Among 10 crystals of space group P-3m1, the search looks for one with an elastic constant C33 of 332 GPa, within 7 GPa. Each candidate is calculated separately with SevenNet-l3i5 in SevenNet 0.13.0. Earlier calculations provide the volume per atom for the candidates as follows.

| candidate | volume per atom (Å³) |
|---|---|
| Ni2Ge3 | 14.7 |
| Rb3Ta2NbO9 | 13.6 |
| Nb4BPTe2 | 18.3 |
| Cs3Ta2NbO9 | 14.3 |
| Hf3Nb3Al6C10 | 11.7 |
| Pt2Si3 | 15.9 |
| Sn3Te2S | 29.8 |
| K3Ta2NbO9 | 13.2 |
| Ce2TiO6 | 12.2 |
| Ti3Al2Mo3C4 | 12.8 |

Among crystals of space group P-3m1, a larger volume per atom mostly goes with a lower elastic constant C33, according to earlier results. This guides the choice of candidates. First calculated is Ni2Ge3. Its elastic constant C33 comes out as 133 GPa. The result is too low, so the next candidate has a smaller volume per atom: Hf3Nb3Al6C10, with 11.7 Å³. It gives 330 GPa. That is within the tolerance, which ends the search with this crystal.